Setting the minimum direct gap of SiGeN2O (P2_1) through the thickness of a film with (100) faces

The aim here is to find the thickness of a film with (100) faces that gives SiGeN2O (P2_1) a minimum direct gap of 2.718 eV within 0.010 eV. All calculations were done with PBE in VASP. Only 4.8, 9.7, 14.5 and 19.3 Å can be used as settings.

A first run at 14.5 Å results in 2.979 eV.

The first result exceeds the target. To find out which way to go, I made a second run at 4.8 Å and obtained 2.723 eV. That is close enough to the target of 2.718 eV, and no further runs were needed.